Finding a crystal with the required band gap among crystals that contain zinc

Task: among 10 crystals that contain zinc, identify one whose band gap is 4.30 eV to within 0.20 eV. The band gap is obtained with r2SCAN calculations in VASP 6.6.1, one crystal at a time. The following table lists the mean nearest-neighbour distance for each candidate, taken from earlier calculations.

| candidate | mean nearest-neighbour distance (Å) |
|---|---|
| Zn5TeSe3S (Imm2) | 2.4487 |
| HfZnN2 (R-3m) | 2.2098 |
| ZnCd3O4 (P-6m2) | 2.1844 |
| ZnBeSi2As4 (I-42m) | 2.2995 |
| Zn2CdSnTe2Se2 (Cmm2) | 2.6242 |
| Mg2ZnCdO4 (P4/mmm) | 2.2014 |
| MgZn2 (P6_3/mmc) | 2.6911 |
| RbZn2BBr2O3 (R32) | 1.9577 |
| MgZn2BeTe4 (P3m1) | 2.5967 |
| Ba3Ta2ZnO9 (P-3m1) | 2.1676 |

Among crystals that contain zinc, a larger mean nearest-neighbour distance has mostly gone with a smaller band gap in earlier results, and we use this to choose.

We begin with Zn5TeSe3S, which gives 1.60 eV.

The result is too low, so a crystal with a smaller mean nearest-neighbour distance comes next: RbZn2BBr2O3, with a mean nearest-neighbour distance of 1.9577 Å. It gives 4.29 eV.

That is close enough to the target, so this crystal is the answer.